We look for the biaxial strain in the (010) plane that brings the mean nearest-neighbour distance of Ti4CN3 (Pmmm) to 2.050 Å, to within 0.004 Å, calculating with GFN1-xTB in tblite. Only the settings -3, -2, -1 and 0 % were available for the calculations.

We start at 0 %, which gives 2.087 Å.

The value so far is too high. Since stretching a crystal usually moves its atoms apart, the next setting should lie on the side that corrects this, so we try -1 %, which gives 2.076 Å.

The straight line through the last two points meets the target at roughly -3.4 %. At -3 %, the closest available setting, the result is 2.037 Å.

A straight line through the last two runs reaches the target at about -2.3 %. The nearest available setting is -2 %, which gives 2.058 Å.

Between the neighbouring settings -3 % and -2 %, the result passes from one side of 2.050 Å to the other, yet neither value is within the tolerance. We therefore keep -2 %, which gives 2.058 Å. A straight line through the two results suggests that the target would be met at about -2.4 %.